The electronic permittivity of Sr2H2BrCl (P4mm) as a function of pressure

At what pressure would the electronic permittivity of Sr2H2BrCl (P4mm) reach 4.22, within 0.03? Calculations with PBEsol in VASP were used to find out. Only a fixed set of settings was available for the simulations: 0, 4, 8, 12 and 16 GPa.

The search began at 0 GPa, which gave 3.90. The first run had used the setting at one end of the range, and its value came out too low. That left only settings on one side, so the next run used 4 GPa, which gave 4.08. The last two runs, joined by a straight line, pointed to roughly 7.1 GPa. At 8 GPa, the closest setting on offer, the result was 4.23. This matched 4.22 closely enough, and the search was complete.

All of these runs are collected in the following table, in the order they were carried out.

```
pressure (GPa)  electronic relative permittivity
0                                           3.90
4                                           4.08
8                                           4.23
```